Exercise: at which biaxial strain in the (001) plane does the density of states near the Fermi level of NbWAsP3 (Cm) reach 0.45 states/eV per atom, within 0.01 states/eV per atom? We answer this with PBE calculations in FLEUR MaX-R8.1. The geometries used here come from an earlier relaxation with PBEsol. Consider only -1.2, 0, +1.2 and +2.4 %, since runs at any other setting are not possible here.

Start with 0 %. The result is 0.40 states/eV per atom. Too low. To learn which way to move, a second run follows at −1.2 %, giving 0.37 states/eV per atom. From the last two runs, a linear estimate gives +2.0 %. The run at the nearest setting, +2.4 %, yields 0.45 states/eV per atom. Since this agrees with the target 0.45 states/eV per atom within the tolerance, the search stops here.